Calculations with PBE in VASP, performed for one candidate at a time, were used to find which of 13 crystals of space group R3m has a minimum direct gap of 0.45 eV, within 0.10 eV. The crystal structures used here had previously been relaxed with PBEsol.

Already known for all candidates, the mean atomic mass is shown below.

| candidate | mean atomic mass (u) |
|---|---|
| HgPb3Te3Se | 160.5 |
| ScBN2 | 20.9 |
| InGaZnO4 | 44.8 |
| ZrSnO3 | 51.6 |
| ZnHgSeS | 94.3 |
| ScGaN2 | 35.7 |
| ZrTiSn2O6 | 47.3 |
| VCoNiSi3 | 42.1 |
| ScAlN2 | 25.0 |
| MgCd4Te2Se3 | 96.6 |
| SnPbTeS | 121.4 |
| ZrTiPb2O6 | 64.9 |
| AlGa3P4 | 45.0 |

Earlier results for crystals of space group R3m show that those with a higher mean atomic mass mostly have a smaller minimum direct gap, and this trend guided the choice of candidates. For ZrSnO3, the first candidate, the calculated minimum direct gap is 2.76 eV. Being too high, the value calls for a higher mean atomic mass. For SnPbTeS, with 121.4 u, the result is 0.15 eV. Next, MgCd4Te2Se3 was chosen for its lower mean atomic mass of 96.6 u, since the previous value was too low. It yields 0.41 eV. With this result within the tolerance, the crystal meets the target of 0.45 eV, and no further candidates were examined.